Debye temperature across crystals of two elements: searching for a target value

To find which of 8 crystals of two elements has a Debye temperature of 480.8 K within 9.0 K, I calculated the Debye temperature for one candidate at a time with PBE in VASP 6.6.1.

Earlier calculations give the following mean nearest-neighbour distances for the candidates:

```
candidate             mean nearest-neighbour distance (Å)
TiO2 (P6_222)                                      1.8217
Al2Pd (antifluorite)                               2.5736
Hf2Zn (I4/mmm)                                     2.9150
HfO2 (rutile)                                      2.0947
ZrZn3 (Fm-3m)                                      2.7753
Si5Pb (P3m1)                                       2.4103
TaCo3 (Cu3Au type)                                 2.5696
Mg3Sb2 (P-3m1)                                     2.9038
```

For crystals of two elements, previous results suggest that the mean nearest-neighbour distance and the Debye temperature tend to move in opposite directions. So a candidate with a larger mean nearest-neighbour distance is likely to have a lower Debye temperature. For Hf2Zn, the first one tried, the Debye temperature is 267.1 K. To bring the value up, the next candidate needs a smaller mean nearest-neighbour distance. That is HfO2, with 2.0947 Å, which gives 480.2 K. So this crystal is the one, found after two runs.